### Screening films with (110) faces for a target electron affinity

Which of 9 films with (110) faces has an electron affinity of 4.4 eV within 0.1 eV? The electron affinity is calculated with PBE+D3(BJ) in VASP 6.6.1, one candidate at a time. All crystal structures were relaxed beforehand with PBEsol.

Previously calculated band gaps of the candidates are given in the table below.

| candidate | crystal structure | film | band gap (eV) |
|---|---|---|---|
| SiO2(110) | I-42d | 8.8 Å | 3.7 |
| InAs(110) | zinc blende | 6.4 Å | 0.4 |
| BeO(110) | P4_2/mnm | 11.4 Å | 1.6 |
| KF(110) | rock salt | 9.4 Å | 4.7 |
| GaAs(110) | zinc blende | 8.0 Å | 1.0 |
| In5Sb2As3(110) | – | 11 Å, Sb at the surface | 0.4 |
| CuCl(110) | – | 9 Å, Cl at the surface | 1.2 |
| TlCuSe2(110) | I-42d | 8.3 Å | 0.2 |
| Cu5I2Cl3(110) | – | 9 Å, I at the surface | 0.9 |

For films with (110) faces, earlier results indicate that the electron affinity is mostly smaller where the band gap is larger. This guides the choice. We start with BeO(110), whose electron affinity comes out as 3.4 eV. The value falls short of the target, so TlCuSe2(110), with a smaller band gap of 0.2 eV, comes next and gives 4.7 eV. Being too high, the result calls for a larger band gap. InAs(110), with 0.4 eV, gives 4.5 eV. This result is within tolerance of the target, so this is the crystal sought.